### Finding the strain along [001] under uniaxial stress for a set mean nearest-neighbour distance in Li2Fe2AsP (P4mm)

The task is to find the strain along [001] under uniaxial stress that brings the mean nearest-neighbour distance of Li2Fe2AsP (P4mm) to 2.3863 Å, within 0.0005 Å. Each run uses SevenNet-0 in SevenNet. Runs are possible at -2.25, -1.5, -0.75 and 0 % only.

A first run at 0 % returns 2.3922 Å. The value so far is too high. Since stretching a crystal usually moves its atoms apart, the search moves to −0.75 %, which gives 2.3889 Å. A linear estimate from the last two runs puts the target near −1.34 %. The run at −1.5 %, the closest setting available, gives 2.3860 Å. This result is close enough to 2.3863 Å, and the search ends after three runs.